At which strain along [110] under uniaxial stress does the uniaxial stress of YSc2InN4 (I-4m2) reach -2.0 GPa, within 0.5 GPa? This question is answered by calculations with PET-OMat-S in UPET. Only the settings -1.6, -0.8, +0.8 and +1.6 % can be used in the calculations.

At +1.6 %, the calculation yields 4.3 GPa.

Because the current value is too high and more stretching needs more tensile stress, the setting is moved accordingly. The run at -0.8 % gives -2.3 GPa. The result falls within the tolerance, and the search stops after two runs.